# Adjusting the pressure to give LiZnN (half-Heusler) a chosen maximum zone-centre phonon frequency without LO shift

The aim is a maximum zone-centre phonon frequency without LO shift of 543.80 cm⁻¹ for LiZnN (half-Heusler), within 3.00 cm⁻¹, by changing the pressure. Each setting was calculated with LDA, using SIESTA. One thing to be aware of is that the setting cannot be varied freely. Runs are possible at 0, 5, 10 and 15 GPa and at no other values.

At 15 GPa, the starting point, the result is 586.24 cm⁻¹. Starting at an extreme setting has a useful consequence here: the value was too high, so every remaining candidate lies on the same side. The next run used 10 GPa and returned 563.94 cm⁻¹.

Drawing a straight line through the last two results puts the target at roughly 5.5 GPa. The closest setting I could use is 5 GPa, and it gives 544.36 cm⁻¹. That is close enough to 543.80 cm⁻¹, so no further runs were needed.